At which strain along [001] under uniaxial stress does the band gap of BaSnO3 (cubic perovskite) come to 2.984 eV, within 0.008 eV? We answer this with GLLB-SC calculations in GPAW. The crystal structures had been relaxed with r2SCAN before these calculations. Calculations are available only at -1, -0.5, 0 and +1 %.

We begin at 0 %, which gives 2.904 eV. The value is too low. One run cannot indicate the direction, so we add a second run at +1 %, which gives 2.812 eV.

A straight line through the last two runs reaches the target at about −0.87 %. The nearest available setting, −1 %, gives 2.980 eV. This value falls within the tolerance, and no further runs are needed.